### A screen of crystals of two elements for a target density

Among 16 crystals of two elements, we look for one with a density of 6.02 g/cm³, within 0.50 g/cm³, calculating the density with PET-OMAD-S in UPET for one candidate at a time.

We start from the mean atomic mass, known in advance for all candidates:

| candidate | mean atomic mass (u) |
|---|---|
| Ge9Pb (Cm) | 86 |
| PtSn (NiAs type) | 157 |
| MoN (wurtzite) | 55 |
| MgS2 (Pa-3) | 29 |
| CdSe (wurtzite) | 96 |
| Ta3B2 (P4/mbm) | 113 |
| Ta2Be (I4/mcm) | 124 |
| Al3Rh (Cu3Au type) | 46 |
| HfZn3 (Cu3Au type) | 94 |
| Na2O (Pnma) | 21 |
| AgRh3 (Cu3Au type) | 104 |
| TiSn (WC type) | 83 |
| GaBi (wurtzite) | 139 |
| Ba3Li (Fm-3m) | 105 |
| LuIn3 (Cu3Au type) | 130 |
| Li3Cd (Fm-3m) | 33 |

For crystals of two elements, earlier results indicate that the density is mostly higher where the mean atomic mass is higher. We rely on this when choosing candidates.

1. The search starts with PtSn, which gives 13.03 g/cm³.
2. Being above the target, this calls for a candidate with a lower mean atomic mass. Ge9Pb, at 86 u, gives 5.86 g/cm³.

That result lies within the tolerance, which makes this crystal the one sought. The search took two runs in total.